**Tuning the mean nearest-neighbour distance of BaSnO2 (P4mm) by biaxial strain in the (001) plane**

For BaSnO2 (P4mm), we seek the biaxial strain in the (001) plane at which the mean nearest-neighbour distance equals 2.3427 Å within 0.0010 Å, using PBE+D3 calculations in VASP. For reference, the available settings are -2.25, -1.5, -0.75 and 0 %, and no others.

A first run is made at 0 %. The result is 2.3508 Å.
A value that is too high calls for a change of setting, and stretching a crystal usually moves its atoms apart. The next choice is -1.5 %, with a result of 2.3337 Å.
A straight line through the last two runs reaches the target at about -0.71 %. The nearest available setting is -0.75 %, which gives 2.3421 Å.
With this, the target of 2.3427 Å is reached within the tolerance, and no further runs are needed.